Which of 12 crystals that contain molybdenum has a density of 14.838 g/cm³, to within 0.200 g/cm³? To answer this, the density is calculated candidate by candidate with EAM, using LAMMPS 22 Jul 2025. The table below gives the known mean atomic mass of all candidates.

```
candidate  structure  mean atomic mass (u)
TaMo2         P4/mmm                124.28
TiTaMo6       P4/mmm                100.56
TiMo4           I4/m                 86.33
TiTaMo4         Amm2                102.10
WMo             Ama2                139.90
Pd5Mo          P-62m                104.68
TaW4Mo3           Pm                150.52
Ta3WMo2       P4/mmm                153.10
TaWMo           Fmm2                153.58
WMo8          I4/mmm                105.72
AgMo4           Fmmm                 98.33
WMo4            I4/m                113.53
```

The choice of candidate follows a trend seen in earlier results for crystals that contain molybdenum: where the mean atomic mass is higher, the density is mostly higher as well.

The calculation for TiTaMo4, the first candidate, yields 10.454 g/cm³.

The result is below the target, so we continue with TaW4Mo3, a candidate with a higher mean atomic mass (150.52 u), and obtain 14.885 g/cm³.

This crystal thus meets the target within the tolerance, which concludes the search after two runs.